The task is to find the biaxial strain in the (0001) plane that gives TaVSiC (R3m) a volume per atom of 13.04 Å³, to within 0.02 Å³. The runs use PBE in CP2K 2026.2. Calculations are available only at the following settings: -1.2, 0, +1.2 and +2.4 %.

The search begins at 0 %, with a result of 12.92 Å³. So far the result is too low. It is known that stretching a crystal usually gives it more volume. The search therefore continues with +1.2 % and obtains 13.05 Å³. That falls within the tolerance, which ends the search. It took two runs in total. The runs, interpolated, give about +1.11 % as the setting for exactly 13.04 Å³.